The task is to find, among 9 crystals of space group Pmmm that contain platinum, one with a degree of spin polarisation near the Fermi level of 39 % within 2 %. Candidates are calculated one by one with r2SCAN in VASP. Earlier calculations give the volume per atom of each candidate:

| candidate | volume per atom (Å³) |
|---|---|
| CoPdPtRu | 14.205 |
| MnFeNi4Pt2 | 12.425 |
| Mn2Zn4FePt | 13.790 |
| CoPdPtW | 14.192 |
| Fe2CoNi3Pt2 | 12.289 |
| MnCoPdPt | 14.080 |
| Fe2NiPt | 12.626 |
| FeCoPdPt | 13.551 |
| Co2NiPt | 12.070 |

Among crystals of space group Pmmm that contain platinum, a larger volume per atom has mostly gone with a lower degree of spin polarisation near the Fermi level in earlier results, and the search uses this as a guide.

Starting with FeCoPdPt, the result is 43 %. The value is too high. With a larger volume per atom of 13.790 Å³, Mn2Zn4FePt is next and gives 40 %. The result lies within the tolerance, so this crystal is the one sought. The search took two runs.